Adjusting strain along [100] under uniaxial stress to reach a target volume per atom for Ba3ZrTi2O9 (Cmmm)

The question is which strain along [100] under uniaxial stress brings the volume per atom of Ba3ZrTi2O9 (Cmmm) to 13.591 Å³, within 0.020 Å³. It is answered by PBE calculations carried out with VASP 6.6.1. Runs are available at -3, -1.5, 0, +1.5 and +3 % and at no intermediate or further settings.

The first run, at 0 %, gives 13.709 Å³.

It is known that stretching a crystal usually gives it more volume. With the current value too high, this points to -1.5 % as the next setting. The run gave 13.601 Å³. This meets the target within the tolerance. The search stops here, with two runs made in total.